The search looks among 9 crystals that contain platinum for one with a volume per atom of 14.76 Å³, within 0.20 Å³. Candidates are calculated one by one with SevenNet-0 in SevenNet 0.13.0.

Below, each candidate is listed with its known mean atomic mass.

```
candidate           mean atomic mass (u)
Cu3AgPt (R3m)                      98.72
EuPdPtAs2 (P4/nmm)                120.66
MnAgPtPb (P4/nmm)                 141.27
La2GaPt2As (Imm2)                 135.44
CaPtO3 (Cmcm)                      56.63
NiPtSiGe (Pmn2_1)                  88.62
Co2PtSi6 (I4/mmm)                  53.50
PtSi (rock salt)                  111.58
Pt2SiGe (Pmc2_1)                  122.72
```

Earlier data on crystals that contain platinum show that the volume per atom is mostly larger where the mean atomic mass is higher. This holds for crystals that contain platinum and directs the search.

MnAgPtPb comes first and gives a volume per atom of 18.93 Å³. The target lies below this value, so PtSi (rock salt), at a lower mean atomic mass of 111.58 u, is calculated next: 15.89 Å³. The last two results, joined by a straight line, point to a mean atomic mass of about 100.54 u. Cu3AgPt, at 98.72 u, is the closest left and gives 14.18 Å³. Over three runs, no crystal with the wanted mean atomic mass was found. The rule guiding the search, together with the results, puts this value between 98.72 u and 111.58 u. None of the untried candidates lies in that interval. Cu3AgPt came closest, at 14.18 Å³.